Searching crystals of three elements for a target effective electron mass

We search 9 crystals of three elements for an effective electron mass of 0.094 mₑ, allowing 0.020 mₑ. One candidate at a time is calculated with LDA in Quantum ESPRESSO. The geometries are those obtained by relaxing each crystal with PBEsol.

Earlier calculations give the minimum direct gap of each candidate:

```
candidate	minimum direct gap (eV)
TiSiC2 (P6_3mc)	0.975
ScGaN2 (R-3m)	2.788
Cd4SeS3 (Pm)	0.674
ScAl3N4 (P3m1)	2.947
BeSeO4 (I-4)	4.333
SrTiO3 (I4/mcm)	1.933
ZrHf3O8 (Cm)	4.451
ZrSi2N4 (R3m)	2.185
Al3InO6 (R3)	3.701
```

Earlier results for crystals of three elements show that those with a larger minimum direct gap mostly have a larger effective electron mass. This guides the choice of the next candidate. The first candidate is ScGaN2, with an effective electron mass of 0.493 mₑ. The value exceeds the target. A crystal with a smaller minimum direct gap is next, Cd4SeS3 with 0.674 eV, and it gives 0.083 mₑ. That meets the tolerance. The search ends here after two runs.